Which of 11 crystals that contain aluminium has an elastic constant C11 of 395 GPa within 4 GPa? To answer this, candidates were calculated one after another using PBEsol+D3(BJ) as implemented in SIESTA.

The table below gives the formation energy of each candidate, taken from earlier calculations.

```
candidate	formation energy (eV/atom)
AlGaPN (R3m)	-0.587
AlSb (zinc blende)	-0.044
Al5As2P3 (I-4m2)	-0.451
Al2PN (P3m1)	-0.774
LuAl3O6 (R3)	-3.359
AlIn5P6 (P3m1)	-0.183
Al2SbAs (R3m)	-0.176
Al2SeS (R3m)	-0.774
Al3P2N (P3m1)	-0.598
ZnAlAsSe (R3m)	-0.448
AlHgAsSe (R3m)	-0.319
```

Previous results for crystals that contain aluminium show a general tendency for the elastic constant C11 to be lower when the formation energy is higher, and candidates were chosen with this in mind.

For AlHgAsSe, taken first, the result is 99 GPa. Since the result is too low, a candidate with a lower formation energy was selected, namely LuAl3O6 (-3.359 eV/atom), which gives 395 GPa. This crystal meets the requirement, and no further candidates were examined.